Looking through crystals that contain iron for a target density of states near the Fermi level

The goal here is to find, among 11 crystals that contain iron, a crystal with a density of states near the Fermi level of 0.58 states/eV per atom, within 0.01 states/eV per atom. Each candidate is calculated separately with vdW-DF-C09 in SIESTA. For the structure relaxation, PBEsol was used, which is not the method behind the values shown here.

The table below lists the mean atomic mass of each candidate, which is already known.

\begin{tabular}{lr}
\hline
candidate & mean atomic mass (u) \\
\hline
FeRuSb2O6 (R3) & 50 \\
InFe2O4 (R-3m) & 42 \\
Fe3CoNi2 (P3m1) & 57 \\
FeCo7 (P4/mmm) & 59 \\
FePd (R-3m) & 81 \\
FeCoNiPt (P2/m) & 92 \\
LaFeSi (P4/nmm) & 74 \\
FeW3 (R-3m) & 152 \\
Fe2NiPd (P4/mmm) & 69 \\
FeRuBi2O6 (R3) & 67 \\
FeCoB2 (Pmc2\_1) & 34 \\
\hline
\end{tabular}

Earlier results for crystals that contain iron show that those with a higher mean atomic mass mostly have a higher density of states near the Fermi level. We use this to guide the choice of the next candidate.

The search starts with Fe2NiPd, which gives 0.61 states/eV per atom. Since the result is above the target, we look for a lower mean atomic mass. FeCo7, at 59 u, gives 1.15 states/eV per atom. The result for FeCo7 moved away from the target, against the rule of thumb. So the mean atomic mass is not all that counts. The search goes on. Since the result is above the target, we look for a lower mean atomic mass. FeCoB2, at 34 u, gives 0.58 states/eV per atom. The search ends with FeCoB2, whose value of 0.58 states/eV per atom meets the target.